Target: a density of 4.011 g/cm³ for AlGa2In2P5 (R3m), within 0.010 g/cm³. I vary the biaxial strain in the (0001) plane and calculate with PET-OMat-S, using UPET 0.3.1. Runs are possible at -3.6, -2.4, -1.2 and 0 % only.

I begin with 0 % and get 3.971 g/cm³. The value so far is too low. Since stretching a crystal usually lowers its density, I moved to -1.2 %, which gave 4.043 g/cm³. There is no setting to report. The target sits between the results for the adjacent settings -1.2 % and 0 %, and neither is close enough. Of the two, -1.2 % is closer (4.043 g/cm³). On a straight line between them, 4.011 g/cm³ corresponds to about -0.7 %.